Our target is a mean nearest-neighbour distance of 2.705 Å, within 0.030 Å, among 11 crystals of space group P-3m1. Candidates are calculated one at a time with MACE-MPA-0 in MACE.

The mean atomic mass is already known for every candidate and is listed below.

| candidate | mean atomic mass (u) |
|---|---|
| K3NaCr2O8 | 26.59 |
| CrMo3N4 | 49.48 |
| Ga3InCu4O8 | 44.14 |
| AlGaAg2O4 | 47.06 |
| CaAl2Si2 | 30.04 |
| NbV2B3 | 37.87 |
| Al2InN3 | 35.13 |
| SrMg2Bi2 | 110.84 |
| PdRh5 | 103.49 |
| InPd | 110.62 |
| AlAu2BiO4 | 86.74 |

We are guided by earlier results for crystals of space group P-3m1, in which a higher mean atomic mass mostly came with a larger mean nearest-neighbour distance.

We begin with Al2InN3, whose mean nearest-neighbour distance comes out at 2.120 Å. Being below the target, this calls for a candidate with a higher mean atomic mass. AlAu2BiO4, at 86.74 u, gives 2.094 Å. Against expectation, the value for AlAu2BiO4 moved away from the target, so the mean atomic mass is only part of the picture. We continue nonetheless. To bring the result up, we pick a crystal with a higher mean atomic mass, namely InPd (110.62 u), and obtain 2.716 Å. The result falls within the tolerance, so this is the crystal the search was after.